Task: among 14 crystals of four elements, find one whose band gap is 1.910 eV, within 0.100 eV. The band gap comes from WC calculations in PySCF, done one at a time. Relaxation of the structures was done earlier, using PBE.

The mean atomic mass of every candidate is known beforehand:

\begin{tabular}{lrr}
\hline
candidate & structure & mean atomic mass (u) \\
\hline
GeSn4Te4Se & R3m & 113.7 \\
ScAl2InN4 & Pm & 33.7 \\
ZnAl2P2I2 & C2 & 62.2 \\
Al6GaBN8 & P-42m & 22.2 \\
YScAl2N4 & Pm & 30.5 \\
Tl2Cd2I3Cl3 & P-4m2 & 112.1 \\
Al6GaBAs8 & P-42m & 52.6 \\
Ti3Co3Si2Ge & P-6 & 49.9 \\
ZrSnPb2O6 & R3m & 72.0 \\
K2CdSiSe4 & I-4 & 66.8 \\
TiSnPb2O6 & Pmm2 & 67.7 \\
LiLu2ZnIn2 & P-6m2 & 108.6 \\
ScTaPb2Se6 & Fm-3m & 111.4 \\
ZnCdSeS & Pmm2 & 72.2 \\
\hline
\end{tabular}

Among crystals of four elements, a higher mean atomic mass mostly goes with a smaller band gap, according to earlier results. The search uses this as a guide.

1. For a start, GeSn4Te4Se is taken. Its band gap is 0.339 eV.
2. That is too low, so the next candidate has a lower mean atomic mass: TiSnPb2O6, with 67.7 u. It gives 1.807 eV.
3. The value lies below the target, so the next candidate needs a lower mean atomic mass. K2CdSiSe4, with 66.8 u, gives 1.853 eV.

This crystal meets the target, which ends the search after three runs.